### Tuning the mean nearest-neighbour distance of AlRu (CsCl type) by strain along [001] under uniaxial stress

Which strain along [001] under uniaxial stress gives AlRu (CsCl type) a mean nearest-neighbour distance of 2.570 Å, within 0.001 Å? Runs with PBEsol in the unnamed code settle it. Calculations can be done at -3.6, -2.4, -1.2 and 0 % and at no other setting.

A run at 0 % yields 2.577 Å. The current value is too high. It is known that stretching a crystal usually moves its atoms apart. This points to -2.4 %, and the run there gives 2.570 Å. That result is close enough to 2.570 Å. The search stops after two runs.